For CdS (wurtzite), the share of Cd replaced by Hg is varied until the density is 5.9 g/cm³ within 0.1 g/cm³. All runs use PBE in SIESTA. Calculations can be run at 0, 25, 50 and 75 % only.

The search starts at 75 %, with a result of 6.5 g/cm³. Run one, at the limit of the range, gave too high a value, which leaves the settings on one side. Of these, 25 % is next and yields 5.2 g/cm³. Taking the last two runs as a straight line, the target falls at about 52 %. The closest setting available, 50 %, yields 5.9 g/cm³. That is close enough to the target, so the search stops here.

For reference, the complete sequence of runs is tabulated below.

| share replaced (%) | density (g/cm³) |
|---|---|
| 75 | 6.5 |
| 25 | 5.2 |
| 50 | 5.9 |